Searching crystals of space group P3m1 for a target band gap

This search looks among 9 crystals of space group P3m1 for one whose band gap equals 1.44 eV, within 0.08 eV. Candidates are calculated one after the other with PBEsol in VASP. Each candidate's mean atomic mass is already known. The table below lists these values.

```
candidate  mean atomic mass (u)
Ga7InN8                    44.7
Ga3InN4                    47.5
GaAlN2                     31.2
Mg2SO                      24.2
Al3Ga5As8                  64.3
Si5Ge                      35.5
GaN                        41.9
GaIn3N4                    58.8
Ga2AsN                     57.1
```

Earlier results for crystals of space group P3m1 show that those with a higher mean atomic mass mostly have a smaller band gap. The next candidate is chosen with this in mind. The first crystal to be calculated is GaIn3N4, and the result is 0.00 eV. Since the value is too low, a candidate with a lower mean atomic mass is chosen next. This is Si5Ge, whose mean atomic mass is 35.5 u, and its result is 0.46 eV. Because the value is too low, the search turns to Mg2SO, which has a lower mean atomic mass (24.2 u). The calculation gives 1.46 eV. With this result inside the tolerance, the crystal is identified, and the workflow stops after three runs.